Goal: the strain along [11-20] under uniaxial stress that brings the volume per atom of Ga3NO3 (R-3m) to 10.728 Å³, within 0.006 Å³. Each run is a calculation with CHGNet 0.3.0 in the chgnet package. For reference, the settings that can be run are -1, 0, +1 and +2 %. Values in between cannot be computed directly.

First run: at +1 %, the value is 10.687 Å³.
So far the result is too low. It is known that stretching a crystal usually gives it more volume. That points to +2 % as the next setting, and it gives 10.727 Å³.
The target of 10.728 Å³ is now met within the tolerance, so the search ends after two runs.